Calculations with PBEsol, run in Quantum ESPRESSO, are used to locate the pressure at which the density of RuS2 (Pa-3) comes to 6.41 g/cm³, with a tolerance of 0.01 g/cm³. Calculations are available at 0, 3, 6 and 9 GPa and at no other settings.

The first run, at 0 GPa, gives 6.32 g/cm³.

It is known that pressure raises the density. Given a value that is too low, the search turns to 6 GPa, where the result is 6.50 g/cm³.

A straight line through the last two runs reaches the target at about 3.0 GPa. The nearest available setting is 3 GPa, which gives 6.41 g/cm³.

Since this falls within the tolerance, the search is complete.